To identify which of 9 crystals that contain tungsten has a formation energy of -0.6888 eV/atom within 0.0700 eV/atom, we calculate the candidates one at a time with rev-vdW-DF2 in VASP.

The table below lists the volume per atom of each candidate from earlier calculations.

| candidate | volume per atom (Å³) |
|---|---|
| VWTeSe3 (P3m1) | 21.498 |
| W3Mo (P2/m) | 15.867 |
| W2TeSe2S (P3m1) | 21.035 |
| WMoTe3S (Pm) | 23.719 |
| Nb2W2Te3Se5 (P3m1) | 22.977 |
| NbWMo2Se8 (P-6m2) | 20.856 |
| WMoO6 (Amm2) | 12.728 |
| WSiSb2O8 (Pm) | 15.584 |
| WMoS4 (P-3m1) | 17.917 |

Earlier results for crystals that contain tungsten show that those with a larger volume per atom mostly have a higher formation energy, and this trend guides the choice among the candidates.

The first candidate, Nb2W2Te3Se5, gives -0.5121 eV/atom. The value exceeds the target, and we choose VWTeSe3, whose volume per atom is smaller at 21.498 Å³. It gives -0.5038 eV/atom. For VWTeSe3, the value departs from the target instead of approaching it, so volume per atom only partly guides the choice. We proceed with further candidates. Being above the target, this points to a crystal with a smaller volume per atom, and W2TeSe2S, at 21.035 Å³, yields -0.4910 eV/atom. The result for W2TeSe2S moves away from the target, against the rule of thumb, so volume per atom alone does not determine the outcome. We continue the search. To bring the value down, we select NbWMo2Se8, whose volume per atom of 20.856 Å³ is smaller, and obtain -0.6884 eV/atom. With this result, the search finds the crystal that matches the target of -0.6888 eV/atom.